It is to be found which of 10 crystals that contain oxygen reaches a mean nearest-neighbour distance of 2.084 Å to within 0.020 Å. For this, PBEsol calculations in Quantum ESPRESSO are run on one candidate at a time. For all candidates, the mean atomic mass is known in advance. The values are given in the following table.

```json
[
  {"candidate": "TiNbPb2O6", "structure": "I4mm", "mean atomic mass (u)": 65.12},
  {"candidate": "CuCrO2", "structure": "C2/m", "mean atomic mass (u)": 36.88},
  {"candidate": "SrZr2PbO6", "structure": "P4/mmm", "mean atomic mass (u)": 57.33},
  {"candidate": "PbTiO3", "structure": "P4mm", "mean atomic mass (u)": 60.61},
  {"candidate": "InCu3O2", "structure": "R-3m", "mean atomic mass (u)": 56.24},
  {"candidate": "LiVMnO4", "structure": "Cmcm", "mean atomic mass (u)": 25.26},
  {"candidate": "Cs2ZnCdO3", "structure": "Pc", "mean atomic mass (u)": 70.23},
  {"candidate": "KNO2", "structure": "Cm", "mean atomic mass (u)": 21.28},
  {"candidate": "BaInBO3F2", "structure": "P-62c", "mean atomic mass (u)": 43.62},
  {"candidate": "Y2ScAlO6", "structure": "R3", "mean atomic mass (u)": 34.57}
]
```

For crystals that contain oxygen, it is known from earlier results that a higher mean atomic mass mostly goes with a larger mean nearest-neighbour distance. Candidates are chosen with this in mind.

A first calculation was made for InCu3O2, giving 1.936 Å.

To bring the result up, a candidate with a higher mean atomic mass is needed. The next calculation is for Cs2ZnCdO3, with a mean atomic mass of 70.23 u, and gives 2.262 Å.

According to a straight line through the last two results, a mean atomic mass of about 62.59 u is needed. The nearest remaining candidate, PbTiO3 (60.61 u), gave 1.991 Å.

The linear estimate based on the last two results is a mean atomic mass of about 63.91 u. Since TiNbPb2O6, with 65.12 u, comes nearest among the remaining candidates, it was chosen, and 2.122 Å was found.

At this stage the search is considered complete, with no crystal found. The results so far, read together with the search rule, point to a mean atomic mass between 60.61 u and 65.12 u. No untried candidate is located in that range. Of all the results, the one for TiNbPb2O6 came closest, at 2.122 Å. The total effort amounted to four runs.